# Which biaxial strain in the (110) plane sets the volume per atom of GaSb (zinc blende) to a given value

The aim is the biaxial strain in the (110) plane at which GaSb (zinc blende) has a volume per atom of 29.075 Å³ (tolerance 0.050 Å³). Runs were done with PBEsol in CP2K. The setting can only take the values -0.75, 0, +0.75 and +1.5 %.

Starting at 0 % gives 29.358 Å³. Current result: too high. Stretching a crystal usually gives it more volume, so the correction points one way, and -0.75 % is the next run. It gives 29.043 Å³.

The target was 29.075 Å³, and this result is within the tolerance, which ends the search. The exact value 29.075 Å³ lies at about -0.674 %, by interpolation between runs.